# Finding a wanted band gap among crystals of space group I-4

The search covers 11 crystals of space group I-4. The goal is a band gap of 0.6 eV within 0.1 eV, calculated for each candidate in turn with RPBE in Quantum ESPRESSO 7.5. The crystal structures were relaxed with PBEsol before these calculations.

The table below lists the mean atomic mass of every candidate, which is already known.

| candidate | mean atomic mass (u) |
|---|---|
| YV2BiO8 | 43.98 |
| YV2InO8 | 36.13 |
| HfZnCu2Se4 | 85.86 |
| Zr2SiGeO8 | 34.26 |
| SiGeSn2O8 | 38.84 |
| Hf2SiGeO8 | 48.81 |
| HfSiGeSnO8 | 43.83 |
| BaSrHfTiO6 | 54.73 |
| TiZnCu2Se4 | 69.53 |
| ZnAg2GeS4 | 60.25 |
| Ag2HgGeS4 | 77.15 |

For crystals of space group I-4, previous calculations show that mean atomic mass and band gap mostly move in opposite directions. A higher mean atomic mass thus points to a smaller band gap, and we choose accordingly.

1. You start with HfSiGeSnO8, which gives 2.9 eV.
2. Since the value exceeds the target, TiZnCu2Se4 comes next, with a higher mean atomic mass of 69.53 u. It gives 0.6 eV.

The value is close enough to 0.6 eV, so this crystal is the answer.